### Finding the right biaxial strain in the (111) plane for the mean nearest-neighbour distance of Li3ClO (Pm-3m)

The aim was a mean nearest-neighbour distance of 2.0934 Å for Li3ClO (Pm-3m), within 0.0010 Å, by adjusting the biaxial strain in the (111) plane. All runs were PBEsol calculations in VASP 6.6.1. We can run at 0, +0.75, +1.5 and +2.25 %, but not at anything in between or beyond those.

The first run, at 0 %, gave 2.0798 Å. So far the value had come out too low. As stretching a crystal usually moves its atoms apart, the sensible next step was +0.75 %, and that run gave 2.0862 Å. A straight line through the last two runs reaches the target at about +1.59 %. The nearest available setting is +1.5 %, which gave 2.0928 Å. That falls within the tolerance, so no further runs were needed.

The table below gathers all of those runs, in the order they were made.

| strain (%) | mean nearest-neighbour distance (Å) |
|---|---|
| 0 | 2.0798 |
| 0.75 | 2.0862 |
| 1.5 | 2.0928 |